## Finding the biaxial strain in the (0001) plane at which Ag5As (R32) has a desired density

To establish the biaxial strain in the (0001) plane at which the density of Ag5As (R32) equaled 9.872 g/cm³ to within 0.020 g/cm³, a series of PBEsol calculations was run in VASP. Only the settings -1.6, -0.8, 0, +0.8 and +1.6 % were available for the calculations.

We started at 0 % and obtained 10.027 g/cm³.

Because stretching a crystal usually lowers its density and the last result was too high, the search proceeded to +1.6 %. This run gave 9.876 g/cm³. This value fell within the tolerance, so the search was concluded after two runs.